**Finding the right biaxial strain in the (100) plane for a chosen volume per atom in Ta3Nb2VN6 (Pm)**

Calculations with PBE, run in VASP 6.6.1, are used here to find the biaxial strain in the (100) plane that brings the volume per atom of Ta3Nb2VN6 (Pm) to 10.45 Å³ within 0.02 Å³. Here the choice is restricted: a run can be set up at -3, -2, -1 and 0 %, but nowhere else.

To begin with, a calculation at 0 % yields 10.61 Å³. It is well established that stretching a crystal usually gives it more volume. Given that the current value is too high, -2 % is the natural next choice, and it yields 10.31 Å³. Going by a straight line through the last two runs, the target should be near -1.1 %. The nearest setting, -1 %, produces 10.46 Å³. That meets the target within the tolerance, so no further runs are needed.